Calculations with PW91 in SIESTA 5.4.2 are used to determine the biaxial strain in the (001) plane at which the in-plane stress of Ba2HfTiO6 (Amm2) equals 3.08 GPa, within 0.60 GPa. The settings at which a calculation may be performed are restricted to -2, -1, +1 and +2 %.

The search is begun at +2 %, where 5.64 GPa is found. It is known that more stretching needs more tensile stress. With the current value too high, the setting is therefore moved to -1 %, and -3.24 GPa is obtained. A straight-line estimate from the last two runs gives approximately +1.1 %. The nearest possible setting, +1 %, is taken, and a value of 2.96 GPa results. Since this lies within the tolerance, no further run is needed.